## Matching a target volume per atom within crystals that contain lanthanum

Aim: find which of 9 crystals that contain lanthanum has a volume per atom of 13.9 Å³, within 0.6 Å³. The volume per atom is calculated with PW91 in SIESTA 5.4.2, one candidate at a time.

The mean atomic mass is already known for each candidate:

```
candidate   structure  mean atomic mass (u)
NaLaTi2O6      P4/mmm                 35.36
LaCl3          P6_3/m                 61.31
LaPt5          P6/mmm                185.72
LiLaTi2O6      P4/mmm                 33.76
La4Se3S2O2       Amm2                 80.79
La2Ti2O7        Fd-3m                 44.14
LaScO3           R-3c                 46.37
RbLaCuO3         Imm2                 55.99
KLaTi2O6         Amm2                 36.97
```

Earlier results for crystals that contain lanthanum show a trend. Those with a higher mean atomic mass mostly have a larger volume per atom. This guides the choice of candidates.

The search starts with LaCl3. Result: 26.6 Å³.

The last result is too high, so the search moves to a lower mean atomic mass. NaLaTi2O6 (35.36 u) gives 12.0 Å³.

A straight line through the last two results puts the target at a mean atomic mass of about 38.74 u. Of the candidates left, KLaTi2O6 comes nearest with 36.97 u, and it gives 12.2 Å³.

This is too low. The next choice is LaScO3, whose mean atomic mass is higher, at 46.37 u. It gives 13.5 Å³.

This crystal meets the target. The search is complete.